# Tuning the volume per atom of Hf3Ta2WN6 (P-6) by strain along [1-100] under uniaxial stress

Target: a volume per atom of 12.119 Å³ for Hf3Ta2WN6 (P-6), within 0.010 Å³. The setting varied is strain along [1-100] under uniaxial stress, and the volume per atom is calculated with PBE using VASP 6.6.1. Runs are available only at 0, +1.2, +2.4 and +3.6 %.

The first run, at 0 %, gives 11.905 Å³. At this stage the value is too low. Given that stretching a crystal usually gives it more volume, +2.4 % is the setting to try. It returns 12.047 Å³. From the last two points, a linear estimate places the target at about +3.6 %. The run at +3.6 %, the closest setting, returns 12.117 Å³. This lies within tolerance of the target of 12.119 Å³, and the search ends after three runs.